The band gap of KTaS3 (R3m) should come to 1.368 eV, within 0.030 eV. I searched for the pressure that does this, using PBE0 in PySCF. All crystal structures come from an earlier relaxation with r2SCAN. The calculations can only be done at 0, 2, 4, 6 and 8 GPa, so those are the values to pick from.

I started at 0 GPa. That gave 1.905 eV.

The first run used a setting at one end of the range, and its value was too high. So only settings on one side are left. Next I tried 4 GPa. It gives 1.521 eV.

A linear estimate from the last two runs puts the target near 5.6 GPa. I used 6 GPa, the closest setting available. The result was 1.387 eV.

This lies within the tolerance of the target. The search took three runs.